Which of 11 crystals that contain vanadium has a formation energy of -0.610 eV/atom within 0.100 eV/atom? To answer this, the formation energy was calculated candidate by candidate using PBEsol in SIESTA 5.4.2.

For each candidate, the volume per atom is available from earlier calculations and is given in the following table.

```
candidate,structure,volume per atom (Å³)
Ta2V3CN4,Cm,9.5
Zr2V3W4Mo,Cmm2,15.8
TiTaNbVO8,Cm,12.7
VRuSi,half-Heusler,15.2
TiVSi2,Pmmm,13.4
VN,rock salt,8.5
HfVNiPt5Si8,Pm,14.9
Ti2V2Si3Ge,Pm,14.1
ZrVO4,Pc,10.5
V2N,rutile,10.5
VCrP2,Imm2,12.5
```

Earlier results for crystals that contain vanadium show that those with a larger volume per atom mostly have a higher formation energy. This trend guided the choice of candidates. For ZrVO4, the first candidate, the calculated formation energy is -3.112 eV/atom. Since the value falls short of the target, Zr2V3W4Mo was taken next because of its larger volume per atom of 15.8 Å³. The result is 0.039 eV/atom. A straight line through the last two points reaches the target at a volume per atom of about 14.7 Å³. Among the candidates not yet calculated, HfVNiPt5Si8 (14.9 Å³) is closest and yields -0.579 eV/atom. This crystal is the one sought, and the search ends after three runs.